A wanted mean nearest-neighbour distance for Al4GaSb5 (Imm2) by adjusting the strain along [010] under uniaxial stress

Sought: the strain along [010] under uniaxial stress that brings the mean nearest-neighbour distance of Al4GaSb5 (Imm2) to 2.6747 Å, within 0.0002 Å. Each run uses PET-MAD-S 1.6 in UPET. The available settings are -1, 0, +1 and +2 %. No other setting can be run.

A first run at -1 % yields 2.6658 Å.

It is known that stretching a crystal usually moves its atoms apart. Because the current value is too low, the next run used +1 % and obtained 2.6741 Å.

Still short of the target in the right direction, the search continues at +2 %. It gives 2.6746 Å.

Since the result is within the tolerance, the search ends.

Each run mentioned above appears in the table below, listed in the order it was made.

```
strain (%)  mean nearest-neighbour distance (Å)
-1                                       2.6658
1                                        2.6741
2                                        2.6746
```